This section determines the strain along [100] under uniaxial stress for which W2Mo2Te5S3 (Pm) has a uniaxial stress of −1.32 GPa, with a tolerance of 0.20 GPa. The calculations were done with GPAW at the PBE+D3(BJ) level. Calculations are available only at the following settings: -1.5, -0.75, +0.75 and +1.5 %.

The first run, at +1.5 %, gives 2.22 GPa.

More stretching needs more tensile stress, and the value so far is too high. The next run accordingly uses −0.75 % and yields −1.18 GPa.

This meets the target of −1.32 GPa within the tolerance, and the search stops here.